## Biaxial strain in the (001) plane and the mean nearest-neighbour distance of GeSnSe3S (Pm)

The task is to find the biaxial strain in the (001) plane at which GeSnSe3S (Pm) has a mean nearest-neighbour distance of 2.609 Å, to within 0.001 Å. Calculations with PBE+D3(BJ), run in GPAW 26.7.0, are used for this. For this question, the available settings are 0, +0.8, +1.6 and +2.4 % only.

A first calculation at 0 % gives 2.584 Å.

So far the value is too low. It is known that stretching a crystal usually moves its atoms apart. The search therefore moves to +0.8 %, with the result 2.592 Å.

A straight line through the last two points puts the target near +2.50 %. We run at +2.4 %, the nearest available setting, and obtain 2.609 Å.

This meets the target of 2.609 Å within the tolerance. The search is complete.